Calculations with PBE, run in the unnamed plane-wave code, can tell us at which pressure the volume per atom of WSnO5 (I4mm) comes to 18.476 Å³, within a tolerance of 0.100 Å³. Only the following settings can be computed: 0, 3, 6 and 12 GPa.

A first calculation at 12 GPa yields 16.925 Å³. With the current result too low, physics offers a clear hint: pressure lowers the volume per atom. Following that hint, the search moves to 6 GPa, which gives 17.994 Å³. A straight line through the last two runs reaches the target at about 3.3 GPa. The nearest available setting is 3 GPa, which gives 18.499 Å³. With 18.499 Å³ at 3 GPa, the 18.476 Å³ target is met after three runs.